Goal: a mean nearest-neighbour distance of 2.6624 Å, within 0.0200 Å, among 9 crystals of space group P6_3mc. Candidates are calculated singly with r2SCAN in VASP.

The table below lists the mean atomic mass of every candidate, known beforehand.

| candidate | mean atomic mass (u) |
|---|---|
| Ga2InAs3 | 79.8 |
| Mg3TeSe2 | 59.7 |
| Ga4SbN3 | 55.3 |
| LuPdGe | 118.0 |
| CdS | 72.2 |
| Si2SnC3 | 35.2 |
| Cd2TeS | 96.1 |
| Ga4SbAs3 | 78.2 |
| TaC | 96.5 |

Earlier results for crystals of space group P6_3mc show that those with a higher mean atomic mass mostly have a larger mean nearest-neighbour distance. This guides the choice of the next candidate.

The calculation for Ga2InAs3, the first candidate, gives 2.4864 Å. Too low, so we move to a higher mean atomic mass. For TaC, with 96.5 u, the result is 2.0760 Å. For TaC, the result lies further from the target than before. This shows that the mean atomic mass does not determine everything. Result too low. Moved to a higher mean atomic mass with LuPdGe (118.0 u): 2.6654 Å. This crystal is the one sought, and the search ends.